The task is to find, among 12 crystals that contain titanium, a crystal with a density of 6.62 g/cm³ within 0.20 g/cm³. We calculate one candidate after another with PBE, using VASP 6.6.1. Each candidate comes with a known mean atomic mass, listed in the table below.

| candidate | mean atomic mass (u) |
|---|---|
| Ti2TaRu3Ge3 (Amm2) | 88.64 |
| Ti2Ta4WC7 (Cm) | 77.68 |
| Zr2HfTiN4 (Imm2) | 58.10 |
| Zr2HfTiO8 (P-42m) | 44.73 |
| TiTaSiGe (Cm) | 82.38 |
| MgTi2GeO6 (R3) | 28.87 |
| ZrTiS4 (P2_1) | 44.56 |
| Ti4Al2BiSb (Pmm2) | 72.02 |
| Ti3Ge2SnC2 (P3m1) | 53.95 |
| BaSrTi2O6 (P4mm) | 41.67 |
| SrHfTi2O6 (R32) | 45.78 |
| Hf2Ti2Si3Ge (Pm) | 76.20 |

To choose the next candidate, I rely on earlier results for crystals that contain titanium: those with a higher mean atomic mass mostly have a higher density. Our first calculation treats ZrTiS4 and gives a density of 3.80 g/cm³. With the result below the target, we turn to a higher mean atomic mass. The candidate Ti4Al2BiSb has a mean atomic mass of 72.02 u and gives 6.49 g/cm³. That is close enough to 6.62 g/cm³, and the search ends with this crystal.